**Selecting from crystals of two elements a crystal of given density**

This section follows a search among 11 crystals of two elements for a density of 2.14 g/cm³, within 0.50 g/cm³, in which the candidates are calculated one at a time with PBEsol in VASP 6.6.1.

Each candidate's mean atomic mass is known beforehand, as the following table shows.

\begin{tabular}{lr}
\hline
candidate & mean atomic mass (u) \\
\hline
Ca3Cu8 (Im-3m) & 57.1 \\
W3Mo (Cu3Au type) & 161.9 \\
Be3In (P-6m2) & 35.5 \\
SnSb (Pmna) & 120.2 \\
MgF2 (P3\_121) & 20.8 \\
InRu (CsCl type) & 107.9 \\
LiCl (rock salt) & 21.2 \\
NiHg (P4/mmm) & 129.6 \\
V2O3 (R-3m) & 30.0 \\
Sn2O (CdI2 type) & 84.5 \\
SiSn7 (P3m1) & 107.4 \\
\hline
\end{tabular}

For crystals of two elements, earlier results suggest a simple guide: a higher mean atomic mass usually comes with a higher density. The choice of candidates follows this rule. Taking SnSb as the first candidate, we obtain a density of 7.23 g/cm³. This is too high, so a crystal with a lower mean atomic mass comes next: Ca3Cu8, whose mean atomic mass is 57.1 u. It gives 5.80 g/cm³. As the last result is too high, we move to LiCl, whose mean atomic mass is lower at 21.2 u, and obtain 2.17 g/cm³. With this value inside the tolerance, the crystal in question has been found.